This search looked for a product of resistivity and mean free path of 27.33 ×10⁻¹⁶ Ω m², within 0.50 ×10⁻¹⁶ Ω m², among 12 crystals that contain molybdenum. The product of resistivity and mean free path was computed candidate by candidate with PBE+D3(BJ) in VASP. The table below records the volume per atom of each candidate, taken from earlier calculations.

```
candidate,structure,volume per atom (Å³)
NbMoSe3S,P3m1,19.78
HfMoTeS3,P3m1,20.36
ZrMoTeS3,P3m1,20.41
ReMoTe2S2,P3m1,20.02
MoSnSe4,P-6m2,22.17
TaMoTe2Se2,P3m1,22.78
NbMoSeS3,P3m1,18.50
NbMoSe4,P-6m2,20.39
NbMoTe2Se2,P3m1,22.47
TaMoSe4,P-6m2,20.33
MoCl,R-3m,17.01
TaMoSe3S,P3m1,19.88
```

For crystals that contain molybdenum, earlier results indicated that the product of resistivity and mean free path was mostly larger when the volume per atom was larger. Candidates were picked on that basis.

For MoSnSe4, the first candidate, the result was 45.97 ×10⁻¹⁶ Ω m².

Above target, so the search moved to a smaller volume per atom: NbMoSeS3 (18.50 Å³) gave 27.25 ×10⁻¹⁶ Ω m².

This crystal met the target, so the search stopped here.